## Screening crystals that contain selenium by maximum zone-centre phonon frequency without LO shift

Among 14 crystals that contain selenium, we want one whose maximum zone-centre phonon frequency without LO shift is 201.84 cm⁻¹, within 7.00 cm⁻¹. The maximum zone-centre phonon frequency without LO shift is calculated for each candidate in turn, with Stillinger-Weber in LAMMPS.

For each candidate, the mean nearest-neighbour distance from earlier calculations is listed below.

| candidate | structure | mean nearest-neighbour distance (Å) |
|---|---|---|
| Zn2HgSe3 | I2_12_12_1 | 2.572 |
| Hg4Te3Se | P-43m | 2.709 |
| ZnCd3SeS3 | Pm | 2.455 |
| Cd2SeS | P3m1 | 2.550 |
| Cd6Te2SeS3 | Pmm2 | 2.602 |
| ZnCd3Te2Se2 | P3m1 | 2.635 |
| Cd5TeSe4 | Imm2 | 2.637 |
| Zn2Cd4Se3S3 | P3m1 | 2.485 |
| Cd6TeSe4S | P3m1 | 2.611 |
| Zn5SeS4 | R3m | 2.352 |
| Zn4TeSe2S | P-42m | 2.439 |
| Cd2HgSe2S | Imm2 | 2.580 |
| Zn4TeSe2S | Cm | 2.434 |
| Zn3Cd3Se5S | P3m1 | 2.478 |

Earlier work on crystals that contain selenium gives a useful rule of thumb: larger mean nearest-neighbour distance, mostly lower maximum zone-centre phonon frequency without LO shift. That is what steers the next pick.

First up is Zn2Cd4Se3S3, with a maximum zone-centre phonon frequency without LO shift of 423.18 cm⁻¹.

Above target, so on to Hg4Te3Se, where the mean nearest-neighbour distance is larger (2.709 Å). It gives 197.96 cm⁻¹.

That matches the target of 201.84 cm⁻¹, and the search ends with this crystal.